## Which of the crystals that contain hafnium meets a target formation energy?

Which of 13 crystals that contain hafnium has a formation energy of −1.819 eV/atom, within 0.100 eV/atom? To answer this, the formation energy is calculated candidate by candidate at the PBE level using Quantum ESPRESSO 7.5.

The candidates are listed below together with their mean nearest-neighbour distance, as obtained in earlier calculations.

| candidate | mean nearest-neighbour distance (Å) |
|---|---|
| Hf3P2S3 (P-62m) | 2.57 |
| HfMo2N3 (P6_3/mmc) | 2.21 |
| Sr2HfTiO6 (Amm2) | 2.08 |
| ZrHfN2 (C2/m) | 2.27 |
| ZrHf2TiO8 (P2) | 2.02 |
| BaZrHfSnO6 (R3m) | 2.17 |
| Hf7Nb2 (P-6m2) | 2.92 |
| HfGeO4 (P-4m2) | 1.96 |
| ZrHfSi2 (Pmmm) | 2.73 |
| Zr2HfTiO8 (Cmm2) | 2.03 |
| Zr3HfS8 (P-4m2) | 2.55 |
| Zr4HfS10 (R-3m) | 2.70 |
| BaSrZrHfO6 (Pmmm) | 2.26 |

In the case of crystals that contain hafnium, earlier work shows that a larger mean nearest-neighbour distance is largely associated with a higher formation energy, and the search is steered accordingly.

1. We begin with Sr2HfTiO6, for which the formation energy is −3.213 eV/atom.
2. Since the result lies below the target, the next candidate should have a larger mean nearest-neighbour distance. The choice is Hf3P2S3 (2.57 Å), giving −1.144 eV/atom.
3. The result is above the target, so ZrHfN2, with a smaller mean nearest-neighbour distance of 2.27 Å, is calculated next and gives −1.750 eV/atom.

This crystal thus satisfies the target, and the search ends after three runs in total.